I search 14 crystals of space group P3m1 for a mean nearest-neighbour distance of 2.117 Å ± 0.030 Å, calculating one candidate after another with rev-vdW-DF2 in VASP 6.6.1.

The table shows the mean atomic mass, which is known for all candidates.

```
candidate    mean atomic mass (u)
GeSn3C2                     75.46
TiTaTe2Se2                 106.99
AlH2N                       10.75
Si4GeC3                     27.63
Nb2Si3Sn2C3                 54.35
AlGe2SbSe5                  76.54
GaInB2N4                    32.77
Hf2TaSe4S2                 101.99
TiW2Se3S3                   83.18
AuBBrN                      75.42
CdSiAsBr                    73.83
WPbSeS3                     94.37
VMoSe2S2                    61.49
Ga2BSbN2                    50.01
```

Guide for the choice: in earlier results for crystals of space group P3m1, crystals with a higher mean atomic mass have mostly had a larger mean nearest-neighbour distance.

My first run is for VMoSe2S2. The mean nearest-neighbour distance is 2.425 Å. Too high. I pick Ga2BSbN2, with a lower mean atomic mass of 50.01 u, and get 1.944 Å. Drawing a straight line through the last two points, I expect the target at a mean atomic mass of roughly 54.14 u. I pick Nb2Si3Sn2C3 (54.35 u) and get 2.113 Å. It matches the target of 2.117 Å, and I stop after three runs.